At which pressure does the mean nearest-neighbour distance of La2ScAlO6 (P4/mmm) reach 2.0854 Å, within 0.0010 Å? We answer this with MACE-MPA-0 calculations in MACE. The setting must come from the list 0, 1.5, 3 and 6 GPa, as these are the only values at which a run is possible.

We begin at 6 GPa and obtain 2.0656 Å. The value so far is too low. Since pressure usually brings the atoms closer together, the next run moves to 3 GPa, which gives 2.0754 Å.

A straight line through the last two runs reaches the target at about -0.1 GPa. The nearest available setting is 0 GPa, and it gives 2.0859 Å. The result is close enough to the target of 2.0854 Å, so no further run is needed.